Goal: a phonon-limited hole mobility at 300 K in the strained plane of 35.2 cm²/(V s) for ScInN2 (P3m1), within 0.5 cm²/(V s), by adjusting the biaxial strain in the (0001) plane. All runs use PBEsol in Quantum ESPRESSO. The mobility also draws on other calculations: HSE06 bands from VASP, and GGA electron–phonon couplings from Quantum ESPRESSO. Calculations can be run at -3, -2, -1 and 0 %, but not at values in between or beyond these.

My first run is at −1 % and gives 30.1 cm²/(V s). This is too low. To learn which way to move, I run a second point at 0 %, which gives 24.8 cm²/(V s). A straight line through the last two runs reaches the target at about −2.0 %. The nearest available setting is −2 %, which gives 33.5 cm²/(V s). The last step went the right way but not far enough, so I run further on at −3 %. It gives 35.2 cm²/(V s). With that, the target is met and no further runs are needed.